Calculations with HSE06@PBE, run in GPAW, are used to find the number of layers at which MgCl2 (CdI2 type) has an electron affinity of 1.78 eV to within 0.01 eV. Structures come from an earlier relaxation with rev-vdW-DF2. Runs can be performed only at 1, 2, 3 and 4 layers.

Starting at 2 layers gives 1.90 eV. This lies above the target, and one point gives no direction. A second run at 3 layers returns 1.95 eV. The last step increased the distance from the target. A run at 1 layer, on the other side, gives 1.78 eV. That meets the target of 1.78 eV within the tolerance, and the search stops after three runs.